We have been determining, by calculation with MACE-MPA-0 in MACE 0.3.16, which pressure gives LaB6 (Pm-3m) a maximum zone-centre phonon frequency without LO shift of 1293.65 cm⁻¹ to within 3.00 cm⁻¹. The calculations could only be carried out at 0, 2, 4, 6 and 8 GPa, so the answer has to be read from these settings.

We began at 0 GPa and obtained 1246.47 cm⁻¹. Since the first result was too low and had come from a setting at the edge of the range, every remaining candidate lay on a single side of it. The search moved to 2 GPa, and this run gave 1263.18 cm⁻¹. From a linear estimate based on the last two runs we expected the target at about 5.6 GPa, so we ran at 6 GPa, the closest setting available, and obtained 1295.21 cm⁻¹. Since this is within the tolerance, the search was complete.